The band gap of MgCdSiGeO6 (R3) depends on the biaxial strain in the (0001) plane. We look for the setting that gives 3.08 eV, within 0.04 eV. Each run uses PBEsol+D3 in GPAW. The geometries are those relaxed with r2SCAN, not with the method used for the values. We can run the calculation only at -3, -1.5, 0, +1.5 and +3 %.

At +3 % the calculation gives 2.60 eV. With the first run placed at the extreme end of the range and its result too low, the search could only move in one direction. 0 % was therefore tried next, giving 3.10 eV. The result is within the tolerance, so no further run is needed.